**Screening films with (001) faces that contain oxygen for a target electron affinity**

Which of 11 films with (001) faces that contain oxygen has an electron affinity of 5.18 eV, within 0.20 eV? The candidates were calculated one at a time with PBE in GPAW to answer this. The calculations start from structures that had already been relaxed with PBEsol. For each candidate, the band gap is already known from previous calculations and is shown below.

```
candidate         crystal structure                    film  band gap (eV)
SnO2(001)                    rutile                   4.8 Å           0.54
Ta3In3Se4O8(001)                  –  8 Å, Se at the surface           0.40
MgHfTiO5(001)                  C2/m                  10.1 Å           1.70
Sb2O3(001)                     Pccn                   5.4 Å           0.55
SiO2(001)                  P4_12_12                   5.3 Å           3.53
GaInO3(001)                    C2/m                  11.8 Å           0.57
ZrO2(001)                  I4_1/amd                   5.3 Å           3.62
BaLa2HfO6(001)                    –  9 Å, La at the surface           2.89
BaLaHfBiO6(001)                   –  9 Å, Bi at the surface           2.81
BaLaYHfO6(001)                    –   9 Å, Y at the surface           3.24
Ti2SO3(001)                       –   9 Å, S at the surface           2.02
```

Earlier results for films with (001) faces that contain oxygen show that those with a larger band gap mostly have a smaller electron affinity, and this guided the choice of candidates. Ta3In3Se4O8(001) is taken first, and its electron affinity comes to 5.44 eV. The value is too high, which points to a crystal with a larger band gap, and GaInO3(001), whose band gap is 0.57 eV, yields 5.95 eV. Against the expected trend, the result for GaInO3(001) lies further from the target, a sign that more than the band gap matters. The search proceeds. To bring the value down, the search moves to a larger band gap and takes Ti2SO3(001) (2.02 eV), which gives 5.16 eV. This crystal meets the target within the tolerance and ends the search.